Calculations with r2SCAN+D3(BJ) in the unnamed plane-wave code are used to search 11 crystals of space group R-3m. The target is an effective hole mass of 1.18 mₑ, with a tolerance of 0.03 mₑ. One candidate is calculated at a time. We begin with known results. Earlier calculations provide the band gap of each candidate, as listed below.

```
candidate  band gap (eV)
ScAgO2               2.5
Al4GaN5              4.1
InS                  1.2
MgSc2Se4             1.7
Sc4GaN5              0.7
LiScO2               4.4
LiCuCl2              2.6
Sb2Te3               0.3
Mg3Zn2O5             3.8
ScInN2               2.3
ScAuO2               2.2
```

We draw on earlier results for crystals of space group R-3m. In these, a larger band gap usually comes with a larger effective hole mass. The search is guided accordingly.

The starting candidate is Sb2Te3. The value obtained is 0.08 mₑ. The result lies below the target. We therefore turn to a crystal with a larger band gap: LiCuCl2, at 2.6 eV. Its value is 1.91 mₑ. On a linear estimate, the target corresponds to a band gap of about 1.7 eV. The nearest remaining candidate is MgSc2Se4, with a band gap of 1.7 eV. It yields 1.17 mₑ. This crystal meets the requirement, and the search ends.